A target minimum direct gap among crystals that contain hydrogen

Among 8 crystals that contain hydrogen, we look for a minimum direct gap of 3.60 eV, within 0.20 eV. Calculations with r2SCAN+rVV10 in VASP handle one candidate at a time. Before these calculations, the structures had already been relaxed with rev-vdW-DF2.

The following table lists the known mean atomic mass of each candidate:

| candidate | structure | mean atomic mass (u) |
|---|---|---|
| NaBiHN | R3m | 61.7 |
| CuBiHN | R3m | 71.9 |
| MgIn2H8 | P-3m1 | 23.8 |
| MgB2H8 | P-3m1 | 4.9 |
| AgBiHN | R3m | 83.0 |
| MgGa2H8 | P-3m1 | 15.6 |
| MgAl2H8 | P-3m1 | 7.8 |
| BeCdH2F2 | Cmmm | 26.9 |

For crystals that contain hydrogen, the mean atomic mass and the minimum direct gap tend to move in opposite directions. Earlier results show that a higher mean atomic mass mostly means a smaller minimum direct gap. The search follows that hint.

The first candidate is MgGa2H8. Its minimum direct gap comes out at 4.62 eV.

The result is too high. The next pick is BeCdH2F2, with a higher mean atomic mass of 26.9 u. It returns 3.72 eV.

That makes this crystal the answer. It took two runs to find it.